The task is to find the pressure that brings the lattice parameter c of Tl3AsS3 (R3m) to 6.89 Å, within 0.01 Å. Each run is a calculation with PBEsol in VASP. The calculations are limited to the settings 0, 0.5, 1 and 1.5 GPa.

Step 1: run at 0.5 GPa. The value is 6.92 Å.

Physics helps here: pressure usually shortens the lattice parameters. The current value is too high. So we move to 1 GPa. Its result is 6.88 Å. The value matches the target within the tolerance. The search is complete after two runs.